The aim here is to find which of 9 crystals of space group P6_3mc that contain selenium has a lattice parameter a of 4.272 Å within 0.010 Å, calculating the lattice parameter a with PET-OMAD-S in UPET 0.3.1 for one candidate at a time. The candidates are listed below together with their mean atomic mass, known in advance.

| candidate | mean atomic mass (u) |
|---|---|
| MgZnSe2 | 61.9 |
| Zn3Se2S | 64.4 |
| ZnSe | 72.2 |
| MgPbSe2 | 97.4 |
| Zn2SeS | 60.4 |
| MgHgSe2 | 95.7 |
| MgCdSe2 | 73.7 |
| CdPbSe2 | 119.4 |
| Cd2SeS | 84.0 |

For crystals of space group P6_3mc that contain selenium, previous results indicate that the lattice parameter a is mostly larger when the mean atomic mass is higher, and the search made use of this.

The first calculation, for Cd2SeS, gives a lattice parameter a of 4.207 Å. Since the result lies below the target, the next candidate has a higher mean atomic mass. It is MgHgSe2, at 95.7 u, and it gives 4.279 Å. This is the crystal the search was looking for, so no further candidates were examined.